To find the pressure at which the lattice parameter b of GaIn2BN4 (Cm) comes to 3.2235 Å (within 0.0050 Å), I ran GFN1-xTB calculations in tblite 0.8.0. Runs were only possible at 0, 2, 4 and 6 GPa, so the answer is limited to those points.

At 2 GPa, the first calculation comes out at 3.2639 Å. The value so far is too high. Since pressure usually shortens the lattice parameters, the next setting to try is 6 GPa, which gave 3.1921 Å.

A straight line through the last two runs reaches the target at about 4.3 GPa. The nearest available setting is 4 GPa, which gives 3.2240 Å. That matches 3.2235 Å within tolerance, so the search is done.

All runs in one place, in the order they were done:

```
pressure (GPa)   b (Å)
2               3.2639
6               3.1921
4               3.2240
```